**Locating the wanted lattice parameter b among crystals of space group P2_1/m that contain nitrogen**

The search covers 12 crystals of space group P2_1/m that contain nitrogen and looks for a lattice parameter b of 2.7854 Å within 0.0200 Å. Each candidate is calculated in turn with MACE-MPA-0 in MACE.

The mean atomic mass of each candidate is already known:

```json
[
  {"candidate": "Si2GeN4", "mean atomic mass (u)": 26.40},
  {"candidate": "HfSi2N4", "mean atomic mass (u)": 41.53},
  {"candidate": "Ge2SnN4", "mean atomic mass (u)": 45.71},
  {"candidate": "Si2CN4", "mean atomic mass (u)": 17.74},
  {"candidate": "Nb2Cr2CN", "mean atomic mass (u)": 52.64},
  {"candidate": "ZrHfNbN3", "mean atomic mass (u)": 67.44},
  {"candidate": "Hf2N2O", "mean atomic mass (u)": 80.20},
  {"candidate": "ZrHfCN", "mean atomic mass (u)": 73.93},
  {"candidate": "Hf2GeN4", "mean atomic mass (u)": 69.38},
  {"candidate": "Ti3CN2", "mean atomic mass (u)": 30.60},
  {"candidate": "ZrSi2N4", "mean atomic mass (u)": 29.06},
  {"candidate": "GeSn2N4", "mean atomic mass (u)": 52.30}
]
```

Among crystals of space group P2_1/m that contain nitrogen, earlier results show that a higher mean atomic mass mostly goes with a larger lattice parameter b. This guides the choice of candidates.

1. Starting with HfSi2N4, the result is 3.0706 Å.
2. The result lies above the target, so the search moves to a lower mean atomic mass. Si2CN4, at 17.74 u, gives 2.7810 Å.

With this crystal the target 2.7854 Å is met, and the search ends after two runs.